From 12 films with (11-20) faces, a crystal with an ionisation energy of 9.413 eV, within 0.100 eV, was sought. Each candidate was calculated individually with PBEsol in ABINIT 10.8.3.

Values of the band gap from earlier calculations are given for all candidates in the table that follows.

```
candidate,crystal structure,film,band gap (eV)
ZrSiC2(11-20),R3m,8.2 Å,0.741
LiAlS2(11-20),P3m1,5.6 Å,2.841
GaInP2(11-20),R3m,4.0 Å,1.782
CsNbF6(11-20),R-3,4.0 Å,5.714
InAlN2(11-20),P3m1,5.0 Å,0.704
MgTiAu2Ge2(11-20),R3m,4.3 Å,0.227
AlB2Sb2As(11-20),P3m1,7.6 Å,0.375
AlGaAsP(11-20),P3m1,9.8 Å,1.319
Li2NbBiO6(11-20),R-3,10.4 Å,0.929
GaP(11-20),wurtzite,5.7 Å,1.034
AlGaSbP(11-20),P3m1,8.2 Å,1.181
In2CS(11-20),P3m1,5.7 Å,0.212
```

Among films with (11-20) faces, earlier results showed that the ionisation energy was mostly higher where the band gap was larger, and candidates were chosen accordingly.

The search began with AlGaSbP(11-20), which gave 5.080 eV.

As the last result was too low, the search moved to a larger band gap and took CsNbF6(11-20) (5.714 eV), giving 9.395 eV.

This matched the target of 9.413 eV within the tolerance, so this crystal was the one being looked for.